Which of these 13 films that contain tin has a surface energy of 0.93 J/m², within 0.02 J/m²? To answer that, the candidates were calculated one at a time with PBEsol in VASP 6.6.1.

We already have the mean nearest-neighbour distance of each candidate from previous calculations. They are:

```
candidate,crystal structure,film,mean nearest-neighbour distance (Å)
SnSb(110),rock salt,12.9 Å,2.94
Li2AuSn(110),F-43m,4.6 Å,2.69
ZnNiSn2(10-10),P-3m1,10.8 Å,2.53
PbSnS2(010),Amm2,4.1 Å,2.61
Cu3AuSn4(10-10),P-3m1,3.6 Å,2.57
Na2CdSnS4(001),I-42m,9.9 Å,2.57
In2SiSnO7(010),Cm,8.9 Å,1.84
MnCoSn2(110),Heusler,6.7 Å,2.68
Ag2PdSn(11-20),P3m1,4.6 Å,2.69
InSn(010),C2/m,8.2 Å,3.17
HgPtSn(110),half-Heusler,11.3 Å,2.75
OsSnS(100),Pmn2_1,6.1 Å,2.36
AuPdSn8(010),C222,17.4 Å,2.77
```

Earlier results for films that contain tin show that those with a larger mean nearest-neighbour distance mostly have a lower surface energy. That gives a sensible way to choose which candidate to try.

1. I started with In2SiSnO7(010), which gives 1.03 J/m².
2. The value is too high. Going to a larger mean nearest-neighbour distance leads to OsSnS(100) at 2.36 Å, which gives 1.52 J/m².
3. The result for OsSnS(100) moved away from the target, against the rule of thumb, so the mean nearest-neighbour distance is not all that counts. The search goes on. To bring the value down, I go to a crystal with a larger mean nearest-neighbour distance: SnSb(110) (2.94 Å). It gives 0.47 J/m².
4. This is less than the target, which points toward a smaller mean nearest-neighbour distance. ZnNiSn2(10-10), with 2.53 Å, gives 0.95 J/m².

That is close enough to 0.93 J/m², so the search stops with this crystal.